Target: a mean nearest-neighbour distance of 2.7123 Å for ScNi (CsCl type), within 0.0030 Å. The setting varied is biaxial strain in the (001) plane, and each run uses r2SCAN in VASP. Runs can be performed only at -3, -1.5, 0, +1.5 and +3 %.

First run: 2.7285 Å at 0 %. The value so far is too high. Since stretching a crystal usually moves its atoms apart, the next setting is -3 %, which gives 2.7004 Å.

By a linear estimate the target lies at about -1.7 %. The nearest setting is -1.5 %, and it returns 2.7138 Å. This is within the tolerance, so the search ends.